This section determines the biaxial strain in the (10-10) plane that brings the maximum zone-centre phonon frequency without LO shift of MoSiC2 (P3m1) to 772.9 cm⁻¹ within 0.6 cm⁻¹. The calculations use r2SCAN in the unnamed plane-wave code. The setting must come from the list 0, +1, +2 and +3 %, as these are the only values at which a run is possible.

At 0 %, the starting point, the calculation yields 777.1 cm⁻¹.

An extreme setting starts the search, and its result exceeds the target. This leaves candidates on one side only. Among them, +2 % comes next and gives 769.0 cm⁻¹.

The last two runs, joined by a straight line, point to roughly +1.0 %. We choose +1 %, the nearest available setting, and find 772.6 cm⁻¹.

The result is close enough to the target of 772.9 cm⁻¹, so no further run is needed.